# A target volume per atom among crystals that contain carbon

I look for a volume per atom of 28.168 Å³, within 0.500 Å³, among 11 crystals that contain carbon. The calculations are done with PBE in VASP, one crystal at a time. The table below lists the mean atomic mass of each candidate, which is already known.

```
candidate,mean atomic mass (u)
FeCuC (Fdd2),43.80
Zr5NbC3N3 (P3m1),52.26
VSi2C3 (P3m1),23.86
Hf3Ge2PbC2 (Cmm2),113.99
Si3Pb4C (P3m1),115.63
Al3Co20C6 (Fm-3m),45.92
Hf2TiCN2 (P-3m1),74.15
GePb6C5 (Cm),114.66
Si2Ge2PbC (Cm),70.11
TaNb2C3 (P-3m1),67.13
Ti5V2C2N5 (R3m),31.09
```

For crystals that contain carbon, I know from earlier results that the volume per atom mostly rises with the mean atomic mass. Where I need a larger volume per atom, I pick a candidate whose mean atomic mass is higher.

Starting with Hf2TiCN2, I get 11.314 Å³. The value falls short, so I look for a higher mean atomic mass and pick Si3Pb4C, at 115.63 u. Its result is 28.001 Å³. The result lies within the tolerance of the target, which makes this the crystal I wanted.